At which strain along [001] under uniaxial stress does the mean nearest-neighbour distance of YC2 (I4/mmm) reach 1.658 Å, within 0.002 Å? Calculations with PW91 in VASP answer this. Runs could be performed at -3, -2, -1 and 0 % and at no other settings.

The first run, at 0 %, gives 1.681 Å. Here the value was too high, and stretching a crystal usually moves its atoms apart. The next setting chosen on that basis was −2 %, giving 1.657 Å. The result falls within the tolerance, which concluded the search. Interpolating between the runs places the exact value of 1.658 Å at about −1.92 %.